Goal: a mean nearest-neighbour distance of 2.502 Å (within 0.001 Å) for Ti2Sn3S10 (C2/m), reached by changing the strain along [010] under uniaxial stress. Calculations were done with rev-vdW-DF2 in CP2K 2026.2. Only the settings 0, +0.75, +1.5 and +2.25 % were available for the runs.

Starting at 0 %, we obtained 2.496 Å.
Because stretching a crystal usually moves its atoms apart and the last result was too low, the next setting followed directly: +1.5 %. Its run gave 2.502 Å.
It lay within the tolerance, and the search stopped there.